Which of these 12 crystals of two elements has a density of 12.50 g/cm³, within 0.50 g/cm³? I calculated the density with PBEsol+D3 in Quantum ESPRESSO, one candidate at a time.

Known mean atomic mass of the candidates:

| candidate | structure | mean atomic mass (u) |
|---|---|---|
| TiAs | NiAs type | 61.39 |
| PdPt | R-3m | 150.75 |
| WMo | Cmmm | 139.90 |
| TiNi | CsCl type | 53.28 |
| SnTe | rock salt | 123.16 |
| TiAu | CsCl type | 122.42 |
| NbTe2 | CdI2 type | 116.04 |
| TiAl3 | I4/mmm | 32.20 |
| SiTe2 | CdI2 type | 94.43 |
| NiPt | P4/mmm | 126.89 |
| TiMo | Cmmm | 71.91 |
| LiF | rock salt | 12.97 |

Earlier results for crystals of two elements show that those with a higher mean atomic mass mostly have a higher density. I used this to guide the choice. I began with NbTe2 and got 7.83 g/cm³. Below the target, so I went to a higher mean atomic mass. WMo (139.90 u) gives 15.23 g/cm³. From a linear estimate over the last two runs, the mean atomic mass should be about 131.10 u. The closest remaining candidate is NiPt at 126.89 u, which gives 16.72 g/cm³. NiPt broke the rule of thumb, moving away from the target, so mean atomic mass is only a rough guide. The search continued. To bring the value down I chose TiAu, with a lower mean atomic mass (122.42 u). It gives 12.43 g/cm³. This crystal is the match, and the search is finished after four runs.